### Density as a selection criterion for crystals that contain scandium

This section describes a search among 12 crystals that contain scandium for a density of 8.2 g/cm³, with a tolerance of 0.2 g/cm³. Calculations are performed with PET-OMat-S in UPET, one candidate at a time.

Before the search, the mean atomic mass of each candidate is already available, as shown in the following table.

```
candidate   structure  mean atomic mass (u)
Sc2GaN3        I4/mmm                    34
Sc3Te3N         P-62m                    76
ScAgSe2        P4/mmm                    78
LuSc2AlO6       P-6m2                    39
ScGa5N6         P-4m2                    40
ScAl2Ga3N6         Cm                    33
Sc2V2CuPt      P4/mmm                    75
ScB4N5            R3m                    16
Li2ScInI6       Fm-3m                    94
Sc2AlN3          Immm                    26
ScHfSb         P4/nmm                   115
Sc3AlN4          R-3m                    27
```

In earlier results for crystals that contain scandium, the density is mostly higher when the mean atomic mass is higher. The selection of candidates is based on this.

For Sc3AlN4, the first candidate, the calculated density is 4.2 g/cm³. The last result falls short of the target. A candidate with a higher mean atomic mass is therefore calculated: ScHfSb (115 u), which yields 8.3 g/cm³. This crystal is therefore accepted as the one looked for, and the search is concluded.